The question now is at which strain along [001] under uniaxial stress the volume per atom of NaSr2SiI (P4mm) reaches 44.23 Å³, to within 0.08 Å³. I answer it with r2SCAN calculations in GPAW. I can only run the calculation at -2, -1, 0, +1 and +2 %, so I will restrict the search to these settings.

My first calculation is at -1 %. It gives 43.07 Å³.

The current result is too low. I use the fact that stretching a crystal usually gives it more volume, so +1 % is the natural next step. It gives 43.86 Å³.

Drawing a straight line through the last two results, I expect the target near +1.9 %. I take the closest available setting, +2 %, and get 44.26 Å³.

This is near enough to 44.23 Å³, and the search is finished.